Searching crystals of space group R-3m for a target mean nearest-neighbour distance

In this example we search 12 crystals of space group R-3m for a mean nearest-neighbour distance of 2.427 Å, allowing 0.030 Å, and we calculate the mean nearest-neighbour distance of one candidate at a time with MACE-MPA-0 in MACE 0.3.16.

As a guide, the following table gives the known mean atomic mass of each candidate.

<table>
<tr><th>candidate</th><th>mean atomic mass (u)</th></tr>
<tr><td>Ga3AlN4</td><td>37</td></tr>
<tr><td>TiCu</td><td>56</td></tr>
<tr><td>InSn</td><td>117</td></tr>
<tr><td>Al2CuB6</td><td>20</td></tr>
<tr><td>FePd4</td><td>96</td></tr>
<tr><td>Zr2V3Mn</td><td>65</td></tr>
<tr><td>PbSb2O6</td><td>61</td></tr>
<tr><td>CoPdSi4</td><td>46</td></tr>
<tr><td>CdGeN2</td><td>53</td></tr>
<tr><td>Ni3Sn2S2</td><td>68</td></tr>
<tr><td>NiPtSi4</td><td>61</td></tr>
<tr><td>TaVSi2</td><td>72</td></tr>
</table>

Earlier results for crystals of space group R-3m show that those with a higher mean atomic mass mostly have a larger mean nearest-neighbour distance, and this guides our choice among the candidates.

Our first choice is FePd4, for which we obtain 2.683 Å. As the last result is too high, we pick TaVSi2, whose mean atomic mass of 72 u is lower, and find 2.435 Å. That falls within the tolerance, so the search ends here with this crystal after two runs.